At what strain along [001] under uniaxial stress does MoB (I4_1/amd) reach a density of 8.65 g/cm³, to within 0.01 g/cm³? Calculations with MACE-MPA-0 in MACE 0.3.16 can settle this. You can't pick an arbitrary value here. Runs are possible only at -4.5, -3, -1.5 and 0 %.

Starting at -3 %, the run gives 8.61 g/cm³. The value so far is too low. Since stretching a crystal usually lowers its density, the next setting to try is -4.5 %, and that gives 8.65 g/cm³. So -4.5 % does it, with 8.65 g/cm³. That took two runs in total.